### Selecting among crystals that contain nitrogen by density

To find which of 9 crystals that contain nitrogen has a density of 4.38 g/cm³ within 0.20 g/cm³, candidates are calculated singly with BLYP in SIESTA.

For each candidate, the mean atomic mass is known in advance:

| candidate | mean atomic mass (u) |
|---|---|
| TaNb3C2N2 (Pmm2) | 64 |
| Nb6CN2 (P-31m) | 66 |
| ZrNb2N3 (Immm) | 53 |
| SiGeN2O (Cc) | 29 |
| ScAlN2 (R-3m) | 25 |
| ScGaN2 (P3m1) | 36 |
| ZnNi3N (Pm-3m) | 51 |
| Si3N4 (P6_3/m) | 20 |
| InN (zinc blende) | 64 |

Earlier results for crystals that contain nitrogen show that those with a higher mean atomic mass mostly have a higher density. This trend guided the choice of candidates.

The search starts with SiGeN2O, which gives 3.55 g/cm³. This is too low, so a crystal with a higher mean atomic mass is next: ScGaN2, at 36 u. It gives 4.31 g/cm³. This is the crystal that was looked for, and the search ends.